The target is a lattice parameter c of 10.325 Å for LiNbO2 (P6_3/mmc), with a tolerance of 0.007 Å. The setting varied is the pressure. Each run uses r2SCAN in VASP 6.6.1. Calculations are available only at 0, 1.5, 3 and 4.5 GPa.

The starting point is 1.5 GPa. There the value is 10.367 Å. A result that is too high calls for a change of setting. The change is chosen because pressure usually shortens the lattice parameters. 4.5 GPa is taken next. It yields 10.278 Å.

A linear estimate gives about 2.9 GPa. The run is made at 3 GPa, as close as the settings allow. The result is 10.322 Å. The target of 10.325 Å is met at 3 GPa, with 10.322 Å. In total, three runs were needed.